# Identifying a crystal with the required mean nearest-neighbour distance among crystals of three elements

From a set of 16 crystals of three elements, a crystal with a mean nearest-neighbour distance of 2.4597 Å is sought, with a tolerance of 0.0300 Å. The mean nearest-neighbour distance is computed for one candidate at a time using rSCAN in VASP.

The table below gives the known mean atomic mass of every candidate.

```
candidate         structure  mean atomic mass (u)
SrSnO3               I4/mcm                  50.9
Cs2SnCl6              Fm-3m                  66.4
LaFeGe3                I4mm                  82.5
SrZrO3     cubic perovskite                  45.4
Li6Br3N               Fm-3m                  29.5
Ti2TaN3                 R32                  53.1
LiNbO3                  R3c                  29.6
CdPb3Se4               C2/m                 131.2
LaPd2As2             I4/mmm                 100.3
LiY2Si2              P4/mbm                  48.2
NbCoRu2              P4/mmm                  88.5
TiWN2                  Pmm2                  64.9
TiTa3Si4              Pm-3m                  87.9
NbMoN2             P6_3/mmc                  54.2
LiInTe2               I-42d                  94.2
NbO2F                P4/mmm                  36.0
```

For crystals of three elements, previous results indicate that the mean nearest-neighbour distance is mostly larger where the mean atomic mass is higher. The next candidate is chosen on this basis.

The first calculation is carried out for CdPb3Se4 and yields a mean nearest-neighbour distance of 2.9440 Å. Since the result exceeds the target, the next candidate should have a lower mean atomic mass. TiTa3Si4, at 87.9 u, is selected and yields 2.5587 Å. On a linear estimate from the last two results, the target corresponds to a mean atomic mass of about 76.8 u. The candidate nearest to this is LaFeGe3, at 82.5 u, and the calculation gives 2.4625 Å. With this result the search is complete after three runs. The crystal matches 2.4597 Å within the tolerance.